This memo records a search for the biaxial strain in the (001) plane at which WMoSi2Ge2 (Cm) reaches a strain normal to the plane of -0.311 %, give or take 0.060 %. All runs use PBEsol in SIESTA 5.4.2. The settings open to me are -2, -1, +1 and +2 %. Nothing in between can be run.

My first setting was +2 %, which gives -0.619 %. Status: the value is too low. From physics, a crystal that is stretched in a plane usually gets thinner across it. I therefore ran +1 % next, which returned -0.315 %. The result is within tolerance of the target, so no further runs are needed. Total: two runs.